# Share of Ga replaced by In required for a target lattice parameter c of Ga2S3 (Cc)

At which share of Ga replaced by In does the lattice parameter c of Ga2S3 (Cc) reach 7.27 Å, within 0.02 Å? Calculations with HSE06 in VASP answer this. Settings other than 0, 25, 50 and 75 % are not available.

At 75 %, the first result is 7.43 Å.

The first run used an extreme setting and gave a value that is too high, which leaves settings on one side only. The next is 25 %, giving 7.17 Å.

A linear estimate from the last two runs puts the target near 44 %. The closest setting available is 50 %, which gives 7.28 Å.

The target of 7.27 Å is met at 50 % with 7.28 Å, after three runs.